### A screen of crystals that contain carbon by minimum direct gap

The target is a minimum direct gap of 3.27 eV, within 0.10 eV. There are 10 crystals that contain carbon to choose from. Candidates are calculated one by one, using LAK in VASP. Before these calculations, the structures were relaxed. The method for that step was r2SCAN. The table lists the mean atomic mass of each candidate. These values are already known.

| candidate | mean atomic mass (u) |
|---|---|
| KAsCO (R3m) | 36 |
| Si3Ge2PbC2 (Pm) | 58 |
| SiCO4 (P-6m2) | 17 |
| MgC2 (I4/mmm) | 16 |
| KAuC2N2 (R-3) | 48 |
| Si6Ge5C (Cm) | 45 |
| MgZn3C4N8 (R-3m) | 24 |
| Si6SnC7 (R3m) | 27 |
| Cs2PtC2 (P-3m1) | 97 |
| Si7SnC8 (R3m) | 26 |

Earlier results for crystals that contain carbon show a trend. Those with a higher mean atomic mass mostly have a smaller minimum direct gap. This guides the choice. First comes MgC2. Its result is 4.07 eV. The value is too high. The next crystal, Si6SnC7, has a higher mean atomic mass: 27 u. It gives 3.11 eV. The result is below the target. A crystal with a lower mean atomic mass is needed. MgZn3C4N8 has a mean atomic mass of 24 u, and it gives 3.27 eV. This is the crystal we were looking for.